# Target ionisation energy: candidates from films with (010) faces

Aim: find among 8 films with (010) faces one whose ionisation energy is 4.948 eV, within 0.100 eV. Candidates are run one by one with AM05 in SIESTA 5.4.2. The crystal structures had been relaxed beforehand with PBEsol.

For each candidate, the band gap from previous calculations is listed below.

| candidate | crystal structure | film | band gap (eV) |
|---|---|---|---|
| MgSiN2(010) | Pna2_1 | 12.9 Å | 3.2 |
| SrCaCd4Sb4(010) | C2/m | 7.0 Å | 0.5 |
| VTlO3(010) | Pbcm | 5.5 Å | 3.1 |
| BaAg2SnSe4(010) | I222 | 11.1 Å | 1.0 |
| ZrO2(010) | Pnma | 3.4 Å | 4.3 |
| CdHg2Te3(010) | Imm2 | 20.7 Å | 0.6 |
| SnPb2TeSe2(010) | Imm2 | 9.3 Å | 0.5 |
| MgSnO2(010) | P2_1/m | 5.3 Å | 1.5 |

The choice is steered by earlier results for films with (010) faces, in which band gap and ionisation energy mostly rise together, a larger band gap going with a higher ionisation energy.

We begin with VTlO3(010). Its ionisation energy is calculated as 6.866 eV. As the result is above the target, the next candidate should have a smaller band gap. CdHg2Te3(010), at 0.6 eV, comes out at 4.881 eV. That matches the target of 4.948 eV. Search closed after two runs.